### Finding a crystal with a set formation energy among crystals that contain cadmium

This section searches 12 crystals that contain cadmium for a formation energy of -2.663 eV/atom, within 0.090 eV/atom. Each candidate is calculated in turn with optB88-vdW in SIESTA. For each candidate, the mean nearest-neighbour distance is already known from previous calculations. The table collects these values.

```
candidate   structure  mean nearest-neighbour distance (Å)
CdO         rock salt                                 2.38
Mn2CdHgS4        P3m1                                 2.47
CdPSe3            R-3                                 2.37
CdAsSe3           R-3                                 2.48
RbYCdN2          P222                                 2.49
MgCdO2           Pmmn                                 2.17
CdSnS2          P-6m2                                 2.60
ZnCdSn2O4      P4/mmm                                 2.43
ZnCdSnO4         Imma                                 2.08
Mg4CdSe2S3        R3m                                 2.50
Zn2CdGeO4          Pm                                 2.01
ZnAl4CdO8       F-43m                                 1.96
```

The choice of candidates is guided by earlier results. For crystals that contain cadmium, those with a larger mean nearest-neighbour distance mostly have a higher formation energy. The first candidate is CdO. Its formation energy comes out as -1.347 eV/atom. This is above the target. The next crystal is Zn2CdGeO4, whose mean nearest-neighbour distance of 2.01 Å is smaller. It gives -1.524 eV/atom. This result is too high. A crystal with a smaller mean nearest-neighbour distance is therefore next. This is ZnAl4CdO8, with a mean nearest-neighbour distance of 1.96 Å. It gives -2.836 eV/atom. This search found no crystal that meets the target of -2.663 eV/atom. After three runs, the expected mean nearest-neighbour distance lies between 1.96 Å and 2.01 Å. None of the candidates not yet tried has a value there. The closest result came from ZnAl4CdO8, at -2.836 eV/atom.